For 12 crystals that contain scandium, the effective hole mass is calculated successively with PBEsol in Quantum ESPRESSO until one is found with a value of 0.51 mₑ, within 0.04 mₑ.

Earlier calculations provide the minimum direct gap of each candidate, as listed in the following table.

| candidate | structure | minimum direct gap (eV) |
|---|---|---|
| Sc2AlInN4 | Cm | 1.5 |
| YSc6InN8 | C2/m | 0.3 |
| MgSc2Se4 | spinel | 1.0 |
| ScTaO4 | I-4m2 | 3.0 |
| ScN | P6_3/mmc | 1.1 |
| ScIn3Cd2O8 | R-3m | 1.5 |
| ScAlO3 | R-3c | 4.0 |
| ScGaN2 | P2/m | 1.1 |
| Sc2GaN3 | I4/mmm | 0.4 |
| YScGa2O6 | P2_1/c | 2.3 |
| ScInN2 | Pmmn | 1.9 |
| YScAl2N4 | P2/m | 0.6 |

Prior results for crystals that contain scandium suggest that the effective hole mass is mostly larger where the minimum direct gap is larger, and the search makes use of this relation.

The initial candidate, Sc2GaN3, gives a value of 0.34 mₑ. Because this value is below the target, the next calculation concerns MgSc2Se4, whose minimum direct gap is larger, at 1.0 eV. It returns 0.40 mₑ. A linear estimate from the last two results puts the target near a minimum direct gap of 2.1 eV. Of the candidates still available, YScGa2O6, at 2.3 eV, is closest, and its calculation yields 1.14 mₑ. As the result is too high, ScGaN2 is chosen next, its minimum direct gap of 1.1 eV being smaller. It produces 0.52 mₑ. This crystal thus satisfies the condition of the search, which ends here.